Minimum direct gap of Sc3InN4 (I4/mmm) as a function of thickness of a film with (100) faces

The question addressed here is at which thickness of a film with (100) faces the minimum direct gap of Sc3InN4 (I4/mmm) comes to 1.440 eV, allowing a deviation of 0.010 eV. Calculations with AM05, run in SIESTA 5.4.2, are used to answer it. Structural relaxation was done in a separate, earlier step with r2SCAN, and the values here were computed on the resulting structures. The settings available for runs are 4.5, 6.8, 9 and 11.3 Å, and each run uses exactly one of them.

A first calculation at 11.3 Å returns 1.163 eV. The search began at one end of the settings, where the result turned out too low. Only one direction was left open after that, and the following run, at 6.8 Å, gave 1.238 eV.

The previous step was in the right direction but too small. A run further on, at 4.5 Å, returns 1.437 eV. This meets the target of 1.440 eV within the tolerance, and the search stopped after three runs in total.